Finding the pressure that gives Ti (P6/mmm) the wanted bulk modulus

The goal is a bulk modulus of 142 GPa for Ti (P6/mmm), within 2 GPa. We change the pressure and calculate the bulk modulus with PET-OMAD-S, using UPET. Only the settings 0, 3, 6 and 12 GPa can be used for the runs.

The search starts at 0 GPa, with a result of 102 GPa. The result of the first run, at an end setting, is too low. This leaves settings on one side only. So 6 GPa is the next choice. It gives 131 GPa. The last step went the right way, but not far enough. We go further, to 12 GPa. This gives 143 GPa. This is within the tolerance, so the search ends. If we interpolate between the runs, we get exactly 142 GPa at about 11.50 GPa.